### Choice of the biaxial strain in the (001) plane for a given density of Th3Ge2 (P4/mbm)

At which biaxial strain in the (001) plane does the density of Th3Ge2 (P4/mbm) reach 10.750 g/cm³, within 0.010 g/cm³? We answer this with PET-OMat-S calculations in UPET 0.3.1. Only the settings -2.25, -1.5, -0.75 and 0 % can be used.

At 0 %, the first run gives 10.469 g/cm³.
The current result is too low. It is known that stretching a crystal usually lowers its density. This points to -0.75 %, which gives 10.559 g/cm³.
From a straight line through the last two points, the target lies at about -2.34 %. The run at -2.25 % gives 10.748 g/cm³.
The result meets the target of 10.750 g/cm³ within the tolerance. The search ends after three runs.